### Screening films that contain indium for a chosen band gap

Out of 11 films that contain indium, we wanted the one whose band gap is 0.989 eV, give or take 0.050 eV. Each candidate was calculated in turn with PBE, using Quantum ESPRESSO. From earlier calculations, the mean nearest-neighbour distance of each candidate is already known:

| candidate | crystal structure | film | mean nearest-neighbour distance (Å) |
|---|---|---|---|
| In3Ru(001) | P4_2/mnm | 7.4 Å | 2.71 |
| In2SeS(100) | Pmn2_1 | 4.1 Å | 2.56 |
| In3NiAg(11-20) | P3m1 | 9.3 Å | 2.70 |
| AlInSbAs(11-20) | R3m | 8.8 Å | 2.57 |
| Sc2InN3(10-10) | – | 11 Å, N at the surface | 2.14 |
| MnInNi2(110) | Heusler | 8.6 Å | 2.53 |
| Sc3InN4(11-20) | R-3m | 6.5 Å | 2.10 |
| AlIn2As2P(010) | Cm | 4.2 Å | 2.44 |
| KIn4(100) | I4/mmm | 4.9 Å | 3.13 |
| In5As3P2(11-20) | R3m | 6.5 Å | 2.61 |
| InSn(110) | P4/mmm | 9.4 Å | 3.17 |

A helpful pattern from earlier work on films that contain indium is that those with a larger mean nearest-neighbour distance mostly have a smaller band gap. We can use that to decide which candidate to try.

The first candidate is MnInNi2(110), and its band gap comes out at 0.000 eV.

The result is below the target. I therefore moved to a crystal with a smaller mean nearest-neighbour distance, namely Sc3InN4(11-20) (2.10 Å), which gives 0.992 eV.

That is close enough to 0.989 eV, so the search stops with this crystal.